# Identification of a crystal with the required minimum direct gap among crystals that contain cadmium

From 10 crystals that contain cadmium, a crystal with a minimum direct gap of 1.214 eV, within 0.090 eV, is to be found. Candidates are calculated singly with PBEsol in VASP 6.6.1. The candidates are listed with their known mean atomic mass.

| candidate | mean atomic mass (u) |
|---|---|
| CdSnF6 (R-3) | 43 |
| MgCdTe2 (Cm) | 98 |
| CdHgS2 (Pca2_1) | 94 |
| Cd5HgSe2S4 (P3m1) | 87 |
| Ga3InCd2O8 (R-3m) | 48 |
| K2CdH4 (I4/mmm) | 28 |
| ZnCd2S3 (Imm2) | 64 |
| Mg2ZnCdTe4 (Pm) | 92 |
| Zn3CdTe2SeS (Cm) | 84 |
| Cd3Br4F2 (I4/mmm) | 77 |

For crystals that contain cadmium, earlier calculations indicate that the minimum direct gap is mostly smaller where the mean atomic mass is higher. Candidates are selected with this in mind. The first candidate is Cd5HgSe2S4, with a minimum direct gap of 0.309 eV. This is too low, so a crystal with a lower mean atomic mass is taken next: ZnCd2S3, with 64 u. It gives 1.226 eV. The search among the crystals ends here, since this one fulfils the condition.